The task is to find, among 11 crystals that contain lithium, one with a band gap of 2.776 eV to within 0.100 eV. I run PBE+U in the unnamed code for one candidate after another. The mean atomic mass of all candidates is known beforehand. It is given in the following table.

| candidate | structure | mean atomic mass (u) |
|---|---|---|
| Li3In2CoO6 | C2/m | 34 |
| Li3InCo2O6 | C2/m | 29 |
| Li2TiWO6 | P4/m | 34 |
| Li2O | Pn-3m | 10 |
| LiLaZrTiO6 | P2/m | 38 |
| Li2WGeO6 | P4/m | 37 |
| Li2ZnSeO | P4/mmm | 35 |
| LiInO2 | R-3m | 38 |
| Li2ZrWO6 | P4/m | 38 |
| LiCoO2 | R-3m | 24 |
| Li2WPbO6 | P4/m | 50 |

For crystals that contain lithium, earlier results link a higher mean atomic mass to a lower value of band gap in most cases. I pick candidates with this in mind.

For Li2TiWO6, the first candidate, the band gap comes out as 1.804 eV.

Since this falls short, the next candidate should have a lower mean atomic mass. I choose LiCoO2, at 24 u, and get 2.874 eV.

With this crystal the search is complete after two runs.